# Finding a crystal with a target volume per atom among crystals of space group P-6m2

The aim is to find, among 12 crystals of space group P-6m2, a crystal whose volume per atom is 13.0 Å³ to within 0.3 Å³. The volume per atom was computed with PBEsol in GPAW 26.7.0, one candidate at a time.

The table below lists the mean atomic mass of each candidate, which is already known.

```
candidate   mean atomic mass (u)
V4P2O                       40.2
ZrMo3N4                     54.4
ZrVN2                       42.5
HfVN2                       64.4
CaPbO2                      69.8
Ru3Si2                      71.9
Ga4Ag                       77.4
Ti4ZnSnC2                   49.9
Au3Pd3Sn2                  143.4
SrCaO2                      39.9
Mn2CoPdGe2                  70.1
AgAu4Pd                    167.0
```

In earlier results for crystals of space group P-6m2, the mean atomic mass and the volume per atom mostly rise together, so that a higher mean atomic mass goes with a larger volume per atom. We use this to pick candidates.

We started with Ru3Si2, which gives 14.5 Å³. Since the result is too high, we moved to a lower mean atomic mass and calculated Ti4ZnSnC2 (49.9 u), obtaining 14.0 Å³. This is above the target, so we turned to V4P2O, whose mean atomic mass of 40.2 u is lower. Its result is 12.8 Å³. With 12.8 Å³, the result for V4P2O is within the tolerance, and the search ends after three runs.